Reaching a target lattice parameter a in CuAgCl2 (R3m) by adjusting the pressure

The target is a lattice parameter a of 3.506 Å for CuAgCl2 (R3m), with a tolerance of 0.020 Å. Runs with AM05 in VASP are made at different values of the pressure until it is met. Runs can be carried out at 0, 1.5, 3 and 6 GPa, and at no other setting.

Starting at 0 GPa, the calculation returns 3.855 Å. Because pressure usually shortens the lattice parameters, the search can respond to a value that is too high in a definite way. It continues with 3 GPa. That run gives 3.696 Å. The last two runs define a straight line that meets the target at roughly 6.6 GPa. The setting 6 GPa lies closest to this. It gives 3.518 Å. This result is within the tolerance. No further run is needed.